The question for this entry: at which biaxial strain in the (001) plane does the density of Ta2WMo2 (I4mm) reach 14.54 g/cm³, within 0.03 g/cm³? We answer it with PET-OMat-S calculations in UPET. Runs are possible only at -1.5, -0.75, 0, +0.75 and +1.5 %.

Our first setting is 0 %. It gives 14.66 g/cm³. The current result is too high. It helps to recall that stretching a crystal usually lowers its density. Following that, we moved to +1.5 %, with a result of 14.41 g/cm³.

The linear estimate from the two latest results is about +0.72 %. At +0.75 %, the nearest available setting, the result is 14.53 g/cm³. That meets the target of 14.54 g/cm³ within the tolerance, so no further runs are needed.

The runs described above are listed below in the order in which they were made.

```json
[
  {"strain (%)": 0, "density (g/cm³)": 14.66},
  {"strain (%)": 1.5, "density (g/cm³)": 14.41},
  {"strain (%)": 0.75, "density (g/cm³)": 14.53}
]
```